The task is to find a crystal with a maximum zone-centre phonon frequency without LO shift of 160.58 cm⁻¹, within 20.00 cm⁻¹, among 11 crystals of space group P-3m1. Calculations run one by one with MACE-MPA-0 in MACE 0.3.16. Known bulk moduli from earlier calculations, listed by candidate:

| candidate | bulk modulus (GPa) |
|---|---|
| CuIr | 231 |
| Ta2Co3Si4 | 180 |
| Ti3C2N | 281 |
| Ir2RuSi6 | 181 |
| Ga3Ag2 | 58 |
| Lu2O3 | 165 |
| Hf2TaC2N | 302 |
| Pb6Te5Se | 39 |
| Rb3I2Br | 10 |
| Hf4Cr2BN | 98 |
| Hf5NbC2N4 | 280 |

Known trend for crystals of space group P-3m1: bulk modulus and maximum zone-centre phonon frequency without LO shift mostly rise together. The choice of candidates follows this.

The first candidate is CuIr. Its maximum zone-centre phonon frequency without LO shift comes out as 227.25 cm⁻¹. Too high. So the next pick has a lower bulk modulus. Ir2RuSi6, with 181 GPa, gives 325.97 cm⁻¹. The result for Ir2RuSi6 moved away from the target, against the rule of thumb. The bulk modulus is not all that counts. The search goes on. As the result was above the target, the next candidate needed a lower bulk modulus. Hf4Cr2BN, with 98 GPa, gave 391.27 cm⁻¹. Hf4Cr2BN went the wrong way. So the bulk modulus alone does not decide the result. The search continues. Since the result is too high, I chose a crystal with a lower bulk modulus next, namely Pb6Te5Se (39 GPa), and it gives 148.40 cm⁻¹. This crystal fits. The search is complete after four runs.